## Search among crystals that contain iron for a wanted volume per atom

This search went through 14 crystals that contain iron to find one with a volume per atom of 13.33 Å³, within 0.20 Å³, with the volume per atom obtained for each candidate in turn from PBEsol calculations in VASP. For all candidates, the mean atomic mass was available in advance, as listed in the following table.

```
candidate	mean atomic mass (u)
Fe3Co (Pmma)	56.6
FeNiAs (P-62m)	63.2
FeMo (Cmme)	75.9
FeCo3Pt2 (P3m1)	103.8
MnFeNi3Ir3 (P-4m2)	107.9
Fe3Co2Ni3 (Pm)	57.7
Y3FeB7 (Cmcm)	36.2
CrFe4 (C2/m)	55.1
KLaTaFeO6 (F-43m)	51.1
NbV3Fe4Sb4 (P-43m)	79.7
Fe6PbBi (P-6m2)	93.9
Hf6FeTeS (P-6)	142.9
TiInFeCo (F-43m)	69.4
Fe3Co3Si2 (R3m)	50.1
```

Previous results for crystals that contain iron pointed to a larger volume per atom in those with a higher mean atomic mass, and this served as the guide for the search.

The calculation for the first candidate, Fe3Co3Si2, gave 10.65 Å³.

That was too low, so a crystal with a higher mean atomic mass came next: NbV3Fe4Sb4, whose mean atomic mass was 79.7 u. It gave 16.00 Å³.

The last two results, joined by a straight line, suggested a mean atomic mass of about 64.9 u. The next run was therefore for FeNiAs, at 63.2 u, and gave 11.92 Å³.

A linear estimate based on the last two results gave a mean atomic mass of about 68.9 u. TiInFeCo, with 69.4 u, came nearest of the candidates left and gave 13.30 Å³.

This was the crystal in question, found after four runs.